Target: a transverse strain of -0.16 % for Hf2NbN3 (I4/mmm), with a tolerance of 0.03 %. The setting to vary is the strain along [001] under uniaxial stress, and the calculations use PBEsol in VASP 6.6.1. We can only run the calculations at -2.4, -1.2, +1.2 and +2.4 %.

At -1.2 %, the first result is 0.18 %. The value so far is too high. Since a crystal that is stretched in one direction usually shrinks across it, we move to +2.4 %, which gives -0.33 %.

A straight line through the last two runs reaches the target at about +1.2 %. The nearest available setting is +1.2 %, which gives -0.16 %. This meets the target of -0.16 % within the tolerance. The search is complete.